We want the biaxial strain in the (0001) plane at which Co3Sn2 (R-3m) has a volume per atom of 14.7 Å³, to within 0.1 Å³, and we find it with PBEsol calculations in VASP. The possible settings are 0, +1.5, +3 and +4.5 %. Runs at other values are not an option.

The search opens at +1.5 %, with a result of 15.0 Å³.

With the current value too high, we can use a simple physical fact. Stretching a crystal usually gives it more volume. Following this, the search moves to 0 % and obtains 14.7 Å³. With this result inside the tolerance, the search is complete after two runs.